**Finding the biaxial strain in the (0001) plane at which BaCu4As2 (R-3m) reaches a target strain normal to the plane**

The question here is the biaxial strain in the (0001) plane at which the strain normal to the plane of BaCu4As2 (R-3m) comes to 0.581 %, within 0.100 %. It is answered by calculations with PET-OMat-S in UPET 0.3.1. Calculations can be done at -1.6, -0.8, +0.8 and +1.6 % and at no other setting.

The first value, obtained at +0.8 %, is -0.485 %.

It is known that a crystal that is stretched in a plane usually gets thinner across it. With the current value too low, the search continues at -1.6 %, which yields 1.197 %.

A linear estimate from the last two runs puts the target at about -0.72 %. The nearest available setting, -0.8 %, gives 0.519 %.

The search ends here, after three runs: -0.8 % gives 0.519 %, close enough to 0.581 %.